HfMoSe5 (I4mm): setting the mean nearest-neighbour distance through the choice of pressure

The aim was a mean nearest-neighbour distance of 2.3972 Å for HfMoSe5 (I4mm), to within 0.0030 Å, by adjusting the pressure. The calculations used PET-OMat-S in UPET. Calculations can only be run at the following settings: 0, 1, 2 and 3 GPa.

At 0 GPa, the calculation gives 2.4230 Å. Because pressure usually brings the atoms closer together, and the current value is too high, the appropriate next step is 2 GPa. The run there gives 2.3912 Å. Since the target is bracketed by 0 GPa and 2 GPa, I tried 1 GPa, which lies between them, and obtained 2.4063 Å. Between 1 GPa and 2 GPa, two adjacent settings, the result passes the target of 2.3972 Å, but neither lies within the tolerance. The search therefore concludes without a match. The nearest result is that of 2 GPa, at 2.3912 Å, and a straight line between the two results suggests the target would be reached at approximately 1.6 GPa.

The table that follows lists each of the runs described above, in the order in which they were carried out.

```
pressure (GPa)  mean nearest-neighbour distance (Å)
0                                            2.4230
2                                            2.3912
1                                            2.4063
```